Adjusting thickness of a hydrogen-capped film with (110) faces in SiC (zinc blende) until the ionisation energy matches the target

Question for this entry: at which thickness of a hydrogen-capped film with (110) faces does the ionisation energy of SiC (zinc blende) come to 5.722 eV (within 0.004 eV)? I answer it with HSE06+D3(BJ) runs in VASP. Before these runs, the structures were relaxed with PBEsol. For this, I am restricted to runs at 6.2, 9.2, 12.3 and 15.4 Å.

At 6.2 Å the result is 5.820 eV. My starting point was already at the end of the range, and the result there was too high. That leaves only one direction to go, so the next run was 9.2 Å, which gave 5.745 eV. Right direction, not far enough. Next is 12.3 Å, further on, which gives 5.722 eV. This is within tolerance, so the search ends after three runs.

Here are all the runs described above, in the order I made them.

```
thickness (Å)  ionisation energy (eV)
6.2                             5.820
9.2                             5.745
12.3                            5.722
```